**The elastic constant C12 of crystals that contain zinc: a search for a target value**

Our goal is an elastic constant C12 of 89 GPa, within 2 GPa, and the candidates are 13 crystals that contain zinc. Each is calculated separately with PET-OMat-S using UPET.

The table below lists, for each candidate, the volume per atom obtained in earlier calculations.

```
candidate	structure	volume per atom (Å³)
ZnCd3Te4	P3m1	34.64
Zn5CdSe2S4	P3m1	22.26
ZnHgSeS	P4/mmm	20.76
ZnFeC2O6	R-3	9.99
MnZnS2	P-3m1	17.17
Mg6Zn2BN	P4/mmm	17.33
ZnCdHgS3	P3m1	24.35
Zn3HgSe4	P-4m2	25.28
Zn5SeS4	R3m	20.87
MgZn4Te2Se3	R3m	26.71
ZnFeCoSi	F-43m	12.06
LiZn	CsCl type	14.70
ZnAlPS	R3m	20.53
```

Among crystals that contain zinc, a larger volume per atom has mostly gone together with a lower elastic constant C12 in earlier results, and the search uses this to decide which candidate to try. The first candidate is Zn3HgSe4, and its elastic constant C12 comes out as 25 GPa. Because the last value is too low, the next candidate should have a smaller volume per atom. LiZn, at 14.70 Å³, is chosen and yields 32 GPa. Since the value lies below the target, we turn to a crystal with a smaller volume per atom, namely ZnFeC2O6 with 9.99 Å³, and obtain 89 GPa. This is within the tolerance around the target of 89 GPa, so the crystal sought has been found.